Calculations with PBEsol in the unnamed plane-wave code were used to determine the pressure at which GeO2 (Pa-3) attains a volume per atom of 8.509 Å³, within 0.020 Å³. Within this study, runs can be made at 0, 3, 6 and 12 GPa and at no other setting.

Starting from 0 GPa, we obtain 8.711 Å³. At this stage the result was too high. It is known that pressure lowers the volume per atom, so 3 GPa was chosen next, giving 8.613 Å³. A straight line through the last two runs reaches the target at about 6.2 GPa. The nearest available setting, 6 GPa, gives 8.520 Å³. The result agrees with the target of 8.509 Å³ within the tolerance, so the search stopped here.

The runs described above are listed below in the order in which they were performed.

| pressure (GPa) | volume per atom (Å³) |
|---|---|
| 0 | 8.711 |
| 3 | 8.613 |
| 6 | 8.520 |